Task: find the strain along [0001] under uniaxial stress at which ZrHfN2 (P-6m2) has a maximum zone-centre phonon frequency without LO shift of 581.19 cm⁻¹ ± 4.00 cm⁻¹, using PBE in VASP. The available settings are 0, +1.2, +2.4 and +3.6 %, and no others.

The first run, at 0 %, gives 631.31 cm⁻¹.
Since the first run, at an extreme setting, came out too high, the search can only move in one direction. +1.2 % is next and yields 610.19 cm⁻¹.
A straight line through the last two runs reaches the target near +2.8 %. The nearest available setting is +2.4 %, which gives 588.85 cm⁻¹.
The value moved toward the target without reaching it. Going further, to +3.6 %, gives 568.16 cm⁻¹.
No setting reaches the target 581.19 cm⁻¹ within the tolerance. The target lies between the results for the neighbouring settings +2.4 % and +3.6 %, and the closer one is +2.4 % with 588.85 cm⁻¹. Linear interpolation puts the target at about +2.8 %.